**Which of the crystals of space group Cmm2 comes closest to the wanted shear modulus**

This search runs through 14 crystals of space group Cmm2 to find a shear modulus of 44.69 GPa, allowing 3.00 GPa. Calculations with SevenNet-l3i5 in SevenNet 0.13.0 are done for one crystal at a time. Earlier calculations provide the following mean nearest-neighbour distance for the candidates.

```
candidate    mean nearest-neighbour distance (Å)
SiGeSn2O8                                 1.8903
Mg2BiSb3O12                               2.0258
Hf2TiNbO8                                 2.0438
Ti2NbVO8                                  1.9484
Hf2TaWO8                                  2.0372
MnFe2NiB2                                 2.1325
Ba3Ti2SnO9                                2.1346
MnFe2Co8Ni                                2.4497
HfTiTa2O8                                 2.0214
Li2VSeS                                   2.4458
Mg2Bi3SbO12                               2.0703
Nb2WMo3                                   2.7504
W2SiGeO8                                  1.8855
ZrAg2PbTe4                                2.8590
```

For crystals of space group Cmm2, earlier results indicate that the shear modulus is mostly lower where the mean nearest-neighbour distance is larger. This serves as a guide.

1. The first candidate is Ba3Ti2SnO9. Its shear modulus comes out as 81.01 GPa.
2. Since the value is too high, the search moves to a larger mean nearest-neighbour distance. MnFe2Co8Ni, with 2.4497 Å, gives 84.41 GPa.
3. The rule of thumb fails for MnFe2Co8Ni, whose result moved away from the target. The mean nearest-neighbour distance is therefore only a partial guide, and the search continues. Since the value is too high, the search moves to a larger mean nearest-neighbour distance. ZrAg2PbTe4, with 2.8590 Å, gives 3.45 GPa.
4. A straight line through the two most recent points reaches the target at a mean nearest-neighbour distance of roughly 2.6505 Å. The nearest candidate left is Nb2WMo3, at 2.7504 Å, and its result is 43.99 GPa.

This crystal fulfils the condition. The search ends after four runs.